This page tracks a search: what strain along [0001] under uniaxial stress brings the volume per atom of Co2Ir (CdI2 type) to 12.33 Å³, to within 0.02 Å³? The calculations use MACE-MPA-0 in MACE 0.3.16. The workflow accepts only -2.4, -1.2, 0, +1.2 and +2.4 % as settings, so the answer has to come from this list.

At +2.4 %, the first calculation yields 12.64 Å³. With the value too high, we turn to +1.2 %, because stretching a crystal usually gives it more volume. This run gives 12.54 Å³. From the last two runs, a linear estimate gives about −1.3 %. The nearest setting we can use is −1.2 %, and it gives 12.36 Å³. The last step goes the right way but not far enough, so we continue to −2.4 %. It gives 12.28 Å³. No setting reaches 12.33 Å³ within the tolerance. The target lies between the results for −2.4 % and −1.2 %, but neither comes close enough. The closest is −1.2 %, with 12.36 Å³. A straight line between the two results reaches 12.33 Å³ at about −1.6 %.